The question here is which of 11 crystals that contain mercury has a net spin moment per atom of 0.53 μB, within 0.05 μB, with the net spin moment per atom calculated for one candidate at a time at the r2SCAN level in the unnamed code. The structures had been optimised beforehand with PBE, a different method from that of the present calculations. The density of states near the Fermi level of each candidate is known from earlier calculations and is listed in the following table.

```
candidate,DOS within 0.2 eV of the Fermi level (states/eV per atom)
FeHgPt2 (P4/mmm),0.54
Mn2Fe4HgGe (R-3m),1.01
GdZnHgPt (F-43m),0.52
Cu2HgSiO4 (P-3m1),0.32
GdCdHgPt (F-43m),0.54
GdMgHgPt (F-43m),0.55
Mn2HgIr4Ge (R-3m),0.49
Mn2Co4HgGe (R-3m),0.64
Ba2MnHgS4 (P4/mmm),0.21
Mn2Ni4HgGe (R-3m),0.70
GdAgHgPt (F-43m),0.48
```

Among crystals that contain mercury, earlier results indicate that a higher density of states near the Fermi level mostly goes together with a larger net spin moment per atom, which served as a guide in selecting the next candidate.

Mn2HgIr4Ge is taken as the first candidate and yields 1.06 μB. Because the last value is too high, Ba2MnHgS4 is chosen next for its lower density of states near the Fermi level of 0.21 states/eV per atom, yielding 0.55 μB. This crystal is therefore the one that was sought, and the search ended there.